Finding the biaxial strain in the (10-10) plane that gives Zr5HfN6 (P-6m2) a target volume per atom

We search for the biaxial strain in the (10-10) plane that brings the volume per atom of Zr5HfN6 (P-6m2) to 12.323 Å³ ± 0.030 Å³. All runs use PBEsol in VASP 6.6.1. Only the settings 0, +1.2, +2.4 and +3.6 % can be used.

A first calculation at 0 % yields 11.725 Å³. The last result is too low, and stretching a crystal usually gives it more volume. The next setting is +1.2 %. It yields 11.930 Å³.

A linear estimate from the last two runs puts the target near +3.5 %. We run at +3.6 %, the closest setting, and get 12.344 Å³. That is close enough to 12.323 Å³. No further runs are needed.